For LiAlO2 (R-3m), the biaxial strain in the (0001) plane is adjusted until the maximum zone-centre phonon frequency without LO shift comes to 679.73 cm⁻¹, within 2.00 cm⁻¹. The maximum zone-centre phonon frequency without LO shift is calculated with PBE in Quantum ESPRESSO. Runs are available only at -1, 0, +1 and +2 %.

The first setting is 0 %. It gives 703.07 cm⁻¹. This is too high. One run does not show which way to go, so a second run is made at +1 %. It gives 690.70 cm⁻¹. A straight line through the last two runs reaches the target at about +1.9 %. The nearest available setting is +2 %. It gives 678.61 cm⁻¹. No further runs are needed. The tolerance is met.